The question was which of 10 crystals of two elements would give a density of states near the Fermi level of 0.32 states/eV per atom, with a tolerance of 0.02 states/eV per atom. Candidates were calculated one after the other with LDA in ABINIT 10.8.3. The calculations started from crystal structures that had been relaxed with PBEsol.

For all candidates, the mean atomic mass was available in advance, as listed in the following table.

```
candidate,mean atomic mass (u)
TlBi (R-3m),206.7
NbN (WC type),53.5
HfNi2 (I4/mmm),98.6
BaSi2 (CdI2 type),64.5
WMo3 (Pmma),117.9
GeSn (Imm2),95.7
GeC (rock salt),42.3
Al3Cu (R-3m),36.1
GaPd (P2_13),88.1
SnS (P4_2/mmc),75.4
```

We used a trend seen in earlier results for crystals of two elements: a higher mean atomic mass mostly went with a higher density of states near the Fermi level.

1. The search began with HfNi2. Its density of states near the Fermi level was calculated as 0.76 states/eV per atom.
2. The result was above the target, and we moved to a lower mean atomic mass with Al3Cu (36.1 u), which gave 0.33 states/eV per atom.

With this result close enough to 0.32 states/eV per atom, the search among the crystals was complete.